Target: a lattice parameter a of 6.5577 Å for Pt6Si2Ge (P31m), with a tolerance of 0.0020 Å. We vary the pressure and calculate each case with PET-MAD-S 1.6 in UPET. The settings we can actually compute are 0, 2, 4, 6 and 8 GPa, and no others.

We start at 0 GPa and get 6.5889 Å.

So far the result is too high. The physics helps here: pressure usually shortens the lattice parameters. Following that, we run 4 GPa and obtain 6.5575 Å.

That lands within the tolerance around the target 6.5577 Å, and we stop.

Between the runs, a setting of about 3.97 GPa would hit 6.5577 Å exactly.